Target: band gap of 0.21 eV, within 0.04 eV, among 10 crystals that contain tellurium. Method r2SCAN+D4, program VASP 6.6.1, one candidate per run.

Earlier calculations give the formation energy of all candidates. They are collected in the following table.

\begin{tabular}{lrr}
\hline
candidate & structure & formation energy (eV/atom) \\
\hline
BaNaLaTeO6 & F-43m & -2.5354 \\
Ga2TeSe & P6\_3mc & -0.5186 \\
GaSb3Te2Se4 & Cm & -0.2552 \\
Si2Te3S & Cm & -0.2181 \\
AgTe3 & Im-3m & -0.0112 \\
BiSbTe3 & P2/m & -0.2031 \\
AgTeSe2 & I4/mmm & -0.0063 \\
TeI2 & rutile & -0.2184 \\
AgInTe2 & I-42d & -0.3525 \\
TeBr2 & rutile & -0.3183 \\
\hline
\end{tabular}

For crystals that contain tellurium, a higher formation energy has mostly been found together with a smaller band gap in earlier results. The next candidate was selected on this basis.

First run, TeI2: band gap 0.93 eV. This is too high, so a crystal with a higher formation energy is taken next: AgTe3, with -0.0112 eV/atom. It gives 0.00 eV. The value falls short of the target. A lower formation energy is chosen, that of BiSbTe3 (-0.2031 eV/atom), giving 0.51 eV. End of search, target 0.21 eV. The formation energy of the wanted crystal is placed between -0.2031 eV/atom and -0.0112 eV/atom by the results so far and by the guiding rule. None of the remaining candidates has a formation energy in this interval. Of the crystals computed, AgTe3 came closest, with 0.00 eV.